**Search over biaxial strain in the (001) plane for the strain normal to the plane of Ta3N5 (Imm2)**

Goal: find the biaxial strain in the (001) plane at which the strain normal to the plane of Ta3N5 (Imm2) reaches 0.8 %, within 0.2 %. Calculations with LDA in VASP 6.6.1. We can compute at -3, -1.5, +1.5 and +3 %, and at no setting in between.

Starting at -3 %: 1.7 %.

Current result: too high. Because a crystal that is stretched in a plane usually gets thinner across it, +1.5 % is the setting to try next. The run gives -0.7 %.

Drawing a line through the last two results gives about -1.3 %. At -1.5 % the result is 0.8 %.

0.8 % at -1.5 % is within tolerance. Search closed after three runs.

The table below lists every run from this entry in order of execution.

| strain (%) | normal strain (%) |
|---|---|
| -3 | 1.7 |
| 1.5 | -0.7 |
| -1.5 | 0.8 |